The question was at which strain along [0001] under uniaxial stress the effective hole mass of Ga2O3 (R-3c) reached 1.41 mₑ, within 0.01 mₑ. It was answered with PBEsol calculations in Quantum ESPRESSO. Runs were available for -2, -1, 0, +1 and +2 %, and only for these.

The run at 0 % came first and yielded 1.36 mₑ.

The first value fell short of the target, and a second run at +2 % was needed to find the direction. It gave 1.29 mₑ.

The straight line through the last two points crossed the target at about -1.4 %. At -1 %, the nearest setting, the result was 1.41 mₑ.

With this the target of 1.41 mₑ was met within the tolerance, and the search stopped.